This section asks which of 10 crystals of space group P31m reaches a mean nearest-neighbour distance of 1.82 Å, to within 0.02 Å. Candidates are calculated one by one with GFN1-xTB in tblite 0.8.0. The candidates and their known mean atomic masses are listed below.

```
candidate    mean atomic mass (u)
Si2GeSn                     61.88
Al5GaAs6                    54.51
Si5SnC6                     27.60
Al2Ga3InAs6                 68.96
Al5InP6                     36.30
B6P5N                       19.48
Si5PbC6                     34.97
In6As5N                     89.79
Si5GeC6                     23.76
TiSi5C6                     21.70
```

Within crystals of space group P31m, earlier results show a trend. Those whose mean atomic mass is higher mostly have a mean nearest-neighbour distance that is larger. This trend guides which candidate is taken next.

The first candidate, Si2GeSn, gives 2.46 Å.

Since the result lies above the target, a crystal with a lower mean atomic mass is taken next: B6P5N, at 19.48 u, which gives 1.82 Å.

The result meets the target of 1.82 Å within the tolerance. This crystal is the one sought, and the search ends after two runs.